This search looked for the biaxial strain in the (001) plane at which Sn4SeS3 (Cmmm) had a volume per atom of 25.805 Å³, within 0.030 Å³. All runs used MACE-MPA-0 in MACE. The available settings were 0, +0.75, +1.5 and +2.25 %, and no runs were made at other values.

The search began with a run at +2.25 % and a result of 26.397 Å³.

Because stretching a crystal usually gives it more volume, a value that was too high pointed towards +1.5 %. The run at +1.5 % gave 26.199 Å³.

A straight line through the last two runs reached the target at about +0.01 %. The nearest available setting was 0 %, which gave 25.815 Å³.

This met the requirement, and no further runs were made.